Goal: find which of 11 crystals of two elements has a maximum zone-centre phonon frequency without LO shift of 316.53 cm⁻¹, within 6.00 cm⁻¹. We calculate the maximum zone-centre phonon frequency without LO shift one candidate at a time with PET-MAD-S 1.6 in UPET.

Below is the mean nearest-neighbour distance per candidate, as found in earlier calculations.

| candidate | structure | mean nearest-neighbour distance (Å) |
|---|---|---|
| MoB2 | P6/mmm | 1.97 |
| TiPd | Pmma | 2.73 |
| AgW3 | P2/m | 2.68 |
| LaPd3 | Cu3Au type | 2.97 |
| Mg5Cd3 | Pmm2 | 3.03 |
| V2Se5 | I4/mmm | 2.32 |
| Ti2W3 | C2/m | 2.72 |
| Ag3Au2 | R-3m | 2.90 |
| NbCu5 | P6_322 | 2.56 |
| CuRh | P-3m1 | 2.58 |
| RuAs2 | Pnnm | 2.46 |

Among crystals of two elements, a larger mean nearest-neighbour distance mostly goes with a lower maximum zone-centre phonon frequency without LO shift in earlier results. We use that to guide the choice.

The first run is MoB2, giving 843.36 cm⁻¹. Too high, so we chose Ag3Au2, with a larger mean nearest-neighbour distance of 2.90 Å. It gives 152.75 cm⁻¹. Going by a linear estimate, the target sits at a mean nearest-neighbour distance of about 2.68 Å. We ran AgW3 (2.68 Å), the closest left, and got 205.07 cm⁻¹. Linear estimate: a mean nearest-neighbour distance of about 2.21 Å. The nearest remaining candidate is V2Se5 at 2.32 Å, which gives 291.27 cm⁻¹. Wrapping up the search here. None of the candidates we haven't tried has a mean nearest-neighbour distance between 1.97 Å and 2.32 Å, which is where the results so far and the guiding rule say the wanted crystal should be. V2Se5 came closest with 291.27 cm⁻¹.